**Finding the biaxial strain in the (0001) plane that gives TiPbCl6 (R3) a chosen band gap**

Our task is to find the biaxial strain in the (0001) plane at which TiPbCl6 (R3) has a band gap of 2.096 eV, within 0.004 eV. Calculations with rev-vdW-DF2, run in Quantum ESPRESSO 7.5, will answer it. We can carry out runs at 0, +1, +2 and +3 % and at no other settings.

The first run, at 0 %, gives 2.018 eV. An extreme setting was used first, and it produced a value below what we want. The search can only go one way from there. The next run, with +2 %, gives 2.068 eV. A straight line through the last two runs reaches the target at about +3.1 %. The nearest setting available is +3 %, which gives 2.098 eV. This result lies within the tolerance, which completes the search.